The task is to pick from 9 crystals of space group P3m1 that contain phosphorus one whose minimum direct gap is 0.25 eV, to within 0.05 eV. I run PBEsol calculations in the unnamed code for one candidate after another.

For each candidate I already know the formation energy from earlier calculations:

| candidate | formation energy (eV/atom) |
|---|---|
| Al6SbAs4P | -0.3751 |
| AlGa5As2P4 | -0.2378 |
| Ga3InP4 | -0.3252 |
| In3AsP2 | -0.1978 |
| Al5InP6 | -0.4993 |
| YGaP2 | -0.5634 |
| Al5GaAs3P3 | -0.4725 |
| In4AsP3 | -0.1947 |
| AlGa3P4 | -0.4429 |

Earlier results for crystals of space group P3m1 that contain phosphorus show that those with a higher formation energy mostly have a smaller minimum direct gap. I use this to choose the next candidate.

First I calculate Al6SbAs4P: 0.53 eV. To bring the value down I need a higher formation energy, so I calculate Ga3InP4 (-0.3252 eV/atom) and find 0.83 eV. The result for Ga3InP4 moved away from the target, against the rule of thumb. So the formation energy is not all that counts, and I continue the search. To bring the value down I need a higher formation energy, so I calculate In4AsP3 (-0.1947 eV/atom) and find 0.28 eV. The result is within the tolerance, so this is the crystal I wanted.